This search covers 13 crystals that contain tellurium. The goal is an elastic constant C12 of 22.84 GPa within 1.00 GPa, and candidates are calculated one after another using LDA in GPAW. Previous calculations provide the mean nearest-neighbour distance for every candidate:

| candidate | structure | mean nearest-neighbour distance (Å) |
|---|---|---|
| MgCdTe2 | P3m1 | 2.76 |
| Y2Ni2SiTe | R3m | 2.56 |
| MgZnCdHgTe4 | I-4 | 2.66 |
| WMoTe4 | P-6m2 | 2.69 |
| LiAlTe2 | R-3m | 2.81 |
| Mg3TeS2 | P3m1 | 2.47 |
| Rb2TeCl6 | Fm-3m | 2.73 |
| MgHg2Te3 | P3m1 | 2.77 |
| ZnHg3Te4 | P-4m2 | 2.72 |
| Na2Zn3Te4 | P-43m | 2.72 |
| K2Te | antifluorite | 3.43 |
| BeTe | zinc blende | 2.41 |
| LiYTe2 | R-3m | 2.97 |

In earlier results for crystals that contain tellurium, candidates with a larger mean nearest-neighbour distance mostly showed a lower elastic constant C12. That trend guides the selection here. Starting with Mg3TeS2, we obtain 39.71 GPa. That is above the target, so the next candidate should have a larger mean nearest-neighbour distance: MgHg2Te3, whose mean nearest-neighbour distance is 2.77 Å. It gives 36.48 GPa. To bring the value down toward the target, we try a larger mean nearest-neighbour distance. LiYTe2, at 2.97 Å, gives 22.47 GPa. This crystal meets the target of 22.84 GPa within the tolerance, so it is the one we were looking for, found after three runs.